## Adjusting the strain along [001] under uniaxial stress to set the transverse strain of RbNbO3 (Amm2)

In this section, the strain along [001] under uniaxial stress was sought at which the transverse strain of RbNbO3 (Amm2) reached 0.140 % to within 0.020 %. The runs were made with PBEsol in GPAW 26.7.0. Calculations could be performed at -2.4, -1.2, +1.2 and +2.4 %, and at these settings alone.

The search began at +2.4 %, where the value came out at -0.154 %. So far the result had been too low. It is known that a crystal that is stretched in one direction usually shrinks across it. The search therefore moved to +1.2 %, and this gave -0.086 %. A straight line through the two most recent runs met the target at roughly -2.8 %. Since -2.4 % was the nearest available setting, it was taken next. It gave 0.272 %. The last two runs, joined by a straight line, pointed to about -1.1 %. The next run was therefore made at -1.2 %, the nearest setting available, and gave 0.126 %. The result was therefore close enough to the target of 0.140 %, and no further runs were made.

The following table gathers all the runs in the order in which they were made.

```
strain (%)	transverse strain (%)
2.4	-0.154
1.2	-0.086
-2.4	0.272
-1.2	0.126
```